Calculations with r2SCAN in VASP were used to find at which volume per atom the pressure of ReP (rock salt) came to 2.7 GPa, within 1.0 GPa. Only the settings 14.046, 14.339, 14.535, 14.829, 14.85 and 15.217 Å³ were open to calculation.

The first run, at 14.046 Å³, gave 11.8 GPa. The result up to this point was too high. Because a smaller volume means a higher pressure, the setting was changed to 14.829 Å³. This gave -1.9 GPa. A straight line through the last two runs reached the target at about 14.566 Å³. The nearest available setting, 14.535 Å³, gave 2.8 GPa. With 2.8 GPa at 14.535 Å³, the target of 2.7 GPa was met after three runs.